### Thickness of a film with (110) faces as a handle on the band gap of GaAs (zinc blende)

For GaAs (zinc blende), we want the thickness of a film with (110) faces that gives a band gap of 0.737 eV within 0.050 eV. Calculations with PBE in GPAW settle this. We can run the calculations at 4.1, 10.2, 16.3 and 22.4 Å, and at no other settings.

Starting at 4.1 Å, we get 1.513 eV. An extreme setting was used first, and the result was too high. The remaining candidates all lie on one side of it. Next is 16.3 Å, with a result of 0.714 eV. The result lies within the tolerance, and the search is done after two runs.